## Searching among films with (010) faces that contain selenium for a given ionisation energy

Our search covers 12 films with (010) faces that contain selenium. The target is an ionisation energy of 5.42 eV with a tolerance of 0.07 eV. Each step is one calculation with PBEsol in the unnamed code. For every candidate, the mean nearest-neighbour distance is already known from earlier calculations. Here they are.

```
candidate          crystal structure    film  mean nearest-neighbour distance (Å)
Bi2Se3(010)                     Pnma   6.2 Å                               2.6797
TlAgSe(010)                     Pnma   4.6 Å                               2.6801
Sc2GeTe3Se(010)                 Imm2   5.8 Å                               2.6933
Zn5TeSe2S2(010)                 Imm2   6.0 Å                               2.3588
Sb4Te3Se3(010)                  C2/m   8.3 Å                               2.6729
ZnBe2CdTe3Se(010)                 Cm   6.2 Å                               2.3709
Mg5Se2S3(010)                     Cm   4.1 Å                               2.3883
ZnCdHg4Se6(010)                   Cm  19.2 Å                               2.5489
Pb3SeS2(010)                    Immm   6.0 Å                               2.7092
Cd4Se3S(010)                      Cm   6.4 Å                               2.5387
La2SeNF(010)                    C2/m   8.1 Å                               2.3901
InCdAgSe3(010)                    Cm  10.7 Å                               2.5677
```

Earlier results for films with (010) faces that contain selenium show that those with a larger mean nearest-neighbour distance mostly have a lower ionisation energy. We use this to guide the choice.

First in line is Cd4Se3S(010). The calculated ionisation energy is 5.89 eV.

That is too high, so next we pick a crystal with a larger mean nearest-neighbour distance: Sb4Te3Se3(010), at 2.6729 Å. It gives 4.93 eV.

The last two results define a straight line. It reaches the target at a mean nearest-neighbour distance of roughly 2.6044 Å, so we take InCdAgSe3(010), with 2.5677 Å. The result is 5.46 eV.

That is close enough to 5.42 eV, and the search ends with this crystal.